A search was made among 14 crystals that contain caesium for a formation energy of -1.00 eV/atom, within 0.10 eV/atom, with each candidate calculated in turn using PET-MAD-S 1.6 in UPET.

Earlier calculations had already provided the volume per atom for each candidate, as shown below.

| candidate | structure | volume per atom (Å³) |
|---|---|---|
| CsRb3Au4 | Im-3m | 35.042 |
| CsKPdF6 | F-43m | 18.101 |
| Cs2SeBr6 | Fm-3m | 35.797 |
| CsRbNaScF6 | P4_2/mmc | 16.408 |
| CsRbInAgI6 | F-43m | 41.279 |
| CsNaSe | P4/nmm | 38.392 |
| Cs3BrCl2 | P-6m2 | 44.324 |
| Cs2Sn2Br3Cl3 | Amm2 | 36.822 |
| CsRbAgSbI6 | P4mm | 43.830 |
| CsSnF3 | cubic perovskite | 21.132 |
| Cs2GeSnBr2Cl4 | I4/mmm | 33.454 |
| CsSrF3 | cubic perovskite | 21.613 |
| Cs2LiGaHF5 | Cm | 16.934 |
| Cs4TiSnCl12 | P4/mmm | 31.152 |

The choice of candidates was guided by earlier results for crystals that contain caesium, in which the formation energy was mostly higher where the volume per atom was larger. The first calculation, for Cs2SeBr6, yielded -1.23 eV/atom. To raise the result, a candidate with a larger volume per atom was selected, namely CsNaSe (38.392 Å³). It gave -0.98 eV/atom. The crystal was therefore the one sought, and the search concluded.